Finding the share of Cl replaced by Br that gives CuCl (zinc blende) a target lattice parameter a

The target is a lattice parameter a of 5.616 Å for CuCl (zinc blende), within 0.010 Å. We calculate with PBEsol in GPAW to locate the share of Cl replaced by Br that gives it. Runs are available at 0, 25, 50, 75 and 100 % and at no other setting.

Our first run uses 0 % and returns 5.311 Å. The opening run at the edge of the range returns a value below the target. That leaves settings on one side only, and 50 % comes next, with a result of 5.460 Å. The step helps but not enough. A run further on, at 100 %, returns 5.611 Å. The value is close enough to the target, so the search concludes after three runs.

The following table records all runs of this study in the sequence in which we perform them.

```
share replaced (%)  a (Å)
0                   5.311
50                  5.460
100                 5.611
```